A target maximum zone-centre phonon frequency without LO shift among crystals that contain silver

This search covers 13 crystals that contain silver. The target is a maximum zone-centre phonon frequency without LO shift of 637.1 cm⁻¹, within 20.0 cm⁻¹. PBEsol calculations in SIESTA 5.4.2 are run for one candidate at a time. For each candidate, the mean nearest-neighbour distance is already available from earlier calculations. These values are collected in the following table.

| candidate | structure | mean nearest-neighbour distance (Å) |
|---|---|---|
| NaAg2 | cubic Laves | 2.94 |
| ZnAg3 | R-3m | 2.76 |
| Ag2O | Pn-3m | 2.05 |
| AgRu3 | P4/mmm | 2.65 |
| SrAgP | P6_3/mmc | 2.77 |
| Ag3Sb | Pmm2 | 2.92 |
| AlNi2Ag | Heusler | 2.55 |
| LiAgF2 | P4/mmm | 2.33 |
| AlCuAg | P3m1 | 2.61 |
| CoAgO2 | P6_3/mmc | 1.96 |
| CoAg | WC type | 2.67 |
| ScAg | CsCl type | 2.92 |
| Cu2AgSb | F-43m | 2.77 |

For crystals that contain silver, earlier results link the mean nearest-neighbour distance and the maximum zone-centre phonon frequency without LO shift. Where the mean nearest-neighbour distance is larger, the maximum zone-centre phonon frequency without LO shift is mostly lower. This guides the selection.

We start with ZnAg3. The calculation gives 209.6 cm⁻¹. The result falls short of the target. So we choose CoAgO2, whose mean nearest-neighbour distance is smaller at 1.96 Å. Its result is 643.6 cm⁻¹. This is the crystal that was looked for. No further candidates need to be checked.